Which of 13 crystals that contain magnesium has a volume per atom of 20.2 Å³, within 0.9 Å³? Candidates are calculated one at a time with SevenNet-l3i5 in SevenNet.

Already available for every candidate is the mean atomic mass, listed here.

| candidate | structure | mean atomic mass (u) |
|---|---|---|
| Mg3HfSn2O9 | P4/mmm | 42.2 |
| MgZnCd4N4 | P4/mmm | 59.5 |
| MgZnGe2O6 | R3 | 33.1 |
| MgZnSiO4 | I2_12_12_1 | 26.0 |
| Mg4SnTe2S3 | I4mm | 56.7 |
| Mg6TeSe2S3 | P4/mmm | 44.0 |
| MgZn3Se4 | R-3m | 67.0 |
| Mg4AsI5 | P-62m | 80.7 |
| MgHgTeSe | R3m | 107.9 |
| LiMg14FeO16 | P4/mmm | 20.6 |
| Mg4ZrGeO8 | C2/m | 27.8 |
| Mg2SnPCl3 | P4/mmm | 43.5 |
| MgZnO2 | Pmm2 | 30.4 |

Earlier results for crystals that contain magnesium show that those with a higher mean atomic mass mostly have a larger volume per atom. This guides the choice among the candidates.

The search starts with Mg4ZrGeO8, whose volume per atom comes out at 11.5 Å³. The result lies below the target, so the search moves to a higher mean atomic mass. Mg4SnTe2S3, at 56.7 u, gives 23.0 Å³. The linear estimate from the last two results is a mean atomic mass of about 49.7 u. Of the crystals left, Mg6TeSe2S3, at 44.0 u, is nearest, and it gives 20.4 Å³. Found it. This crystal meets the tolerance after three runs.